The aim is a mean nearest-neighbour distance of 1.9104 Å, within 0.0300 Å, among 10 crystals of space group Pm. Each candidate gets its own PBEsol calculation in VASP. Already available for every candidate is the mean atomic mass, listed here.

| candidate | mean atomic mass (u) |
|---|---|
| YSc2Ga3N6 | 39.34 |
| Bi3Sb | 187.17 |
| Si2C | 22.73 |
| La2In2N3F3 | 60.65 |
| KInH2Se2 | 52.31 |
| MgHg3SeS3 | 100.15 |
| Hf2NiPtSi4 | 90.39 |
| Nb3Si5Ge4C4 | 47.36 |
| In5Cu3 | 95.59 |
| Mg3Zn5Te8 | 88.79 |

Guiding the choice: in earlier results for crystals of space group Pm, those with a higher mean atomic mass mostly had a larger mean nearest-neighbour distance.

Starting with KInH2Se2, the result is 2.0028 Å. Too high. Next is YSc2Ga3N6, which has a lower mean atomic mass (39.34 u), giving 2.1191 Å. So the rule of thumb fails for YSc2Ga3N6, whose result moved away from the target. Other factors besides mean atomic mass are at work, and the search continues. With the value too high, Si2C comes next for its lower mean atomic mass of 22.73 u, and it gives 1.8994 Å. This is the crystal we were looking for, so the search stops here.